**The biaxial strain in the (0001) plane at which PtSnS4 (P-3m1) reaches the volume per atom I was after**

For PtSnS4 (P-3m1), I searched for the biaxial strain in the (0001) plane that sets its volume per atom to 20.182 Å³, within 0.008 Å³, using PBE+D3(BJ) in GPAW. I could only run the calculations at 0, +0.75, +1.5 and +2.25 %, so the answer has to come from those settings.

At 0 %, the result is 20.058 Å³. So far the value was too low. It is well established that stretching a crystal usually gives it more volume, so the next setting to try was +0.75 %, and it gave 20.122 Å³. A straight line through the last two runs reaches the target at about +1.45 %. The nearest setting available is +1.5 %, and it gives 20.177 Å³. That result lies within the tolerance, so three runs were all it took.